The question is which of 12 crystals that contain boron has a band gap of 1.83 eV, within 0.10 eV. The band gap is calculated for one candidate at a time with PW91 in PySCF. The structures used were not relaxed with the present method but had been relaxed earlier with PBE. For each candidate, the mean atomic mass is already available:

| candidate | structure | mean atomic mass (u) |
|---|---|---|
| W2B | I4/mcm | 126 |
| B2PN | P-4m2 | 17 |
| BP | zinc blende | 21 |
| B4P3N | P-43m | 19 |
| BN | zinc blende | 12 |
| BAs | zinc blende | 43 |
| B4PN3 | P-43m | 15 |
| AlBN2 | P-4m2 | 16 |
| Zr2CrB2 | P4/mbm | 51 |
| Al3BN4 | P-43m | 18 |
| Al2GaBP4 | Pm | 32 |
| AlB3N4 | P-43m | 14 |

Earlier results for crystals that contain boron indicate that those with a higher mean atomic mass mostly have a smaller band gap, and the choice was guided by this. The first candidate is B4P3N, for which a band gap of 0.69 eV is obtained. This is too low, so a crystal with a lower mean atomic mass is taken next: AlB3N4, with a mean atomic mass of 14 u. It gives 3.69 eV. The value is too high. A candidate with a higher mean atomic mass, B2PN at 17 u, was calculated next and yields 0.57 eV. As the result is below the target, B4PN3 was chosen next for its lower mean atomic mass (15 u). This gives 1.77 eV. This crystal is thus the one that was sought, found after four runs.